Which of 11 films with (110) faces has an ionisation energy of 5.244 eV, within 0.050 eV? To answer this, we calculated the ionisation energy of the candidates one at a time, with WC in GPAW. Structural relaxation had already been carried out with PBE before these values were calculated. For each of the candidates, the band gap is available from previous calculations, as shown below.

```
candidate     crystal structure                   film  band gap (eV)
GaAs(110)           zinc blende                  8.2 Å            1.1
SnS2(110)                 Fd-3m                  5.3 Å            1.1
ZnSe2(110)                 Pa-3                  4.5 Å            1.0
ZrHfO4(110)              I4_1/a                  7.2 Å            3.6
ZnTe(110)           zinc blende                  8.7 Å            1.8
K2BrCl(110)              P4/mmm                 13.1 Å            4.6
InSb(110)           zinc blende                 11.7 Å            0.5
GaP(110)            zinc blende                  7.8 Å            1.3
InAs(110)           zinc blende                 10.9 Å            0.5
SiO2(110)                C222_1                 13.1 Å            1.7
Ga3B2N5(110)                  –  8 Å, B at the surface            1.0
```

Within films with (110) faces, earlier results show the band gap and the ionisation energy rising together for the most part, with a larger band gap mostly meaning a higher ionisation energy, and this informed the order of the search.

A first calculation, for InSb(110), yielded an ionisation energy of 4.561 eV. Since the value lay below the target, the next candidate was ZnTe(110), which has a larger band gap of 1.8 eV, and its calculation returned 5.255 eV. This is the crystal that was sought, so the search ended here after two runs.